This section describes a search among 11 crystals of space group R3m for a mean nearest-neighbour distance of 1.97 Å, with a tolerance of 0.04 Å. Calculations are performed with PBEsol in VASP, one candidate at a time.

The mean atomic mass of each candidate is already known and is listed in the following table.

```
candidate    mean atomic mass (u)
CdFeTeSe                       94
GeSnPCl                        64
Mg3CdSiSnO8                    33
BaHfN2                         86
MnZn4Se5                       71
Si5Sn2                         54
Si3Ge4C3                       41
BiSbTe2S                      124
Ta3Co7W3                      116
Sr4GeTe4Se                    101
CoAgSi2As2                     62
```

For crystals of space group R3m, it is known from earlier results that a higher mean atomic mass is mostly accompanied by a larger mean nearest-neighbour distance. This trend is used to select the next candidate. A first calculation is made for CdFeTeSe, yielding 2.53 Å. A lower mean atomic mass is sought in the next candidate because the last result lies above the target. This leads to Si3Ge4C3, with 41 u, which gives 2.07 Å. The last result exceeds the target. A candidate with a lower mean atomic mass is therefore calculated: Mg3CdSiSnO8 (33 u), which yields 1.89 Å. The search was ended at this stage. According to the guiding rule and the values computed so far, a mean atomic mass between 33 u and 41 u would be required. None of the untried candidates has a mean atomic mass in that range. The closest value, 1.89 Å, was obtained for Mg3CdSiSnO8.